The aim is to find, among 16 films with (001) faces that contain niobium, one with a surface energy of 2.478 J/m², within 0.060 J/m². Candidates are calculated one after another with PBEsol in VASP.

Known values of the mean nearest-neighbour distance, from earlier calculations, are listed for each candidate below.

```
candidate         crystal structure    film  mean nearest-neighbour distance (Å)
NbPS(001)                      Immm   6.0 Å                               2.4199
Nb(001)                         bcc   4.9 Å                               2.7161
Hf2NbN3(001)                   Cmcm   8.9 Å                               2.1695
NbCoO4(001)                    C2/m  12.2 Å                               1.8415
Ta2Nb2Mo2C3(001)               C2/m  14.0 Å                               2.1322
HfNbN2(001)                    Pmmn  10.5 Å                               2.1763
TaNb2CN2(001)                  Immm   9.4 Å                               2.1216
Nb2CN(001)                     Pmmn   6.3 Å                               2.1271
Hf2NbC3(001)                 I4/mmm   6.8 Å                               2.2193
NbC(001)                  rock salt  17.8 Å                               2.1855
HfNb2O6(001)               P4_2/mnm  13.4 Å                               1.9832
TiNbN2(001)                I4_1/amd   8.6 Å                               2.1066
NbInO4(001)                    P2/c   5.1 Å                               1.9051
MgNb2O5(001)                   Cmcm   9.8 Å                               1.9230
Nb3CN2(001)                    Immm  14.1 Å                               2.1440
Ti2Ta2Nb2C3(001)               C2/m  21.7 Å                               2.1227
```

Earlier results for films with (001) faces that contain niobium show that those with a larger mean nearest-neighbour distance mostly have a higher surface energy. This guides the choice of the next candidate. The search starts with Hf2NbC3(001), which gives 1.934 J/m². Too low. The search moves to a larger mean nearest-neighbour distance and takes NbPS(001) (2.4199 Å). Its result is 1.569 J/m². Contrary to the rule of thumb, NbPS(001) takes the value away from the target. So the mean nearest-neighbour distance does not settle everything. The search proceeds. Since the value is too low, Nb(001) is chosen next for its larger mean nearest-neighbour distance, 2.7161 Å. It gives 2.473 J/m². This crystal meets the target, which ends the search after three runs.